**The Young's modulus of crystals that contain selenium: finding a match to a target**

Which of 14 crystals that contain selenium has a Young's modulus of 40.16 GPa, within 2.00 GPa? The Young's modulus is calculated with PET-OMat-S in UPET, one candidate at a time. The table lists the volume per atom of each candidate from earlier calculations.

```
candidate,structure,volume per atom (Å³)
Y2Se2S,P-6m2,30.1
GeSe,R3m,23.9
Cd4Te2SeS,P4/mmm,25.8
Sn2Pb6Se5S3,Pm,28.5
Hf2Sn2Te3Se4S,P1,36.8
ZnCdSe2,R3m,26.7
Rb2Pt3Se4,Fmmm,29.3
MnPb2TeSe2,P3m1,28.2
AlGaIn2Se3S3,P1,22.4
V2CuAuSe4,P-6m2,19.4
InAgSe2,P3m1,29.3
La4Se3S,Pm-3m,27.7
Bi2TeSe,R-3m,30.5
MgZn2SeS2,P3m1,22.3
```

Earlier results for crystals that contain selenium show that those with a larger volume per atom mostly have lower values of Young's modulus. This guides the choice.

1. For ZnCdSe2, the first candidate, the Young's modulus is 53.31 GPa.
2. The value is too high, so Y2Se2S is tried next for its larger volume per atom of 30.1 Å³. It gives 44.29 GPa.
3. The last two results, joined by a straight line, suggest a volume per atom of about 31.7 Å³. Among the rest, Bi2TeSe (30.5 Å³) is nearest. It gives 40.93 GPa.

Being close enough to 40.16 GPa, this crystal ends the search.